At which biaxial strain in its plane does the film height of PtSe2 (single layer) reach 2.78 Å, to within 0.01 Å? Calculations with GFN1-xTB in tblite 0.8.0 are used to find out. A run may be requested at -1.5, 0, +1.5 and +3 %, but not at any other setting.

Starting at 0 %, we obtain 2.71 Å.
This is below the target. With only one result, the direction is not yet known, so a second run at +1.5 % is needed. It yields 2.64 Å.
The last two points, joined by a straight line, reach the target at about -1.5 %. The closest available setting, -1.5 %, gives 2.78 Å.
The value lies inside the tolerance, so the search finishes with three runs.